PBEsol calculations in the unnamed plane-wave code locate the biaxial strain in the plane normal to [001] that gives InP (wurtzite) a volume per atom of 25.6 Å³, within 0.1 Å³. We can run calculations only at -4.15, 0, +0.69 and +3.58 %.

At 0 %, the first run yields 25.4 Å³.

The current result is too low, and stretching a crystal usually gives it more volume. The search therefore tries +0.69 % next and obtains 25.6 Å³. This lies within the tolerance around the target of 25.6 Å³, so the search stops after two runs.